# Finding the strain along [100] under uniaxial stress at which AlIn2As3 (Pm) reaches a target mean nearest-neighbour distance

At what strain along [100] under uniaxial stress does AlIn2As3 (Pm) reach a mean nearest-neighbour distance of 2.5299 Å, within 0.0008 Å? Calculations with r2SCAN in VASP can answer that, as follows. Runs can be set up at -2.4, -1.2, 0, +1.2 and +2.4 %, but not at any setting other than these.

A first run at 0 % comes out at 2.5337 Å.

The value so far is too high. Since stretching a crystal usually moves its atoms apart, the next setting to try is -1.2 %, which gives 2.5299 Å. That is within tolerance of the target, so the search stops here.